Problem: determine the biaxial strain in the (0001) plane that gives Sc4InN5 (R-3m) a mean nearest-neighbour distance of 2.2671 Å ± 0.0010 Å. Method: PET-MAD-S 1.6+D3(BJ), as run in UPET. Calculations are available only at the following settings: 0, +0.8, +1.6 and +2.4 %.

A first calculation at 0 % gives 2.2389 Å.
Result so far: too low. Physical basis for the next step: stretching a crystal usually moves its atoms apart. Next setting: +1.6 %, giving 2.2578 Å.
A linear estimate gives about +2.39 %. The next run uses the nearest available setting, +2.4 %, and yields 2.2674 Å.
This meets the target of 2.2671 Å within the tolerance. The search is complete.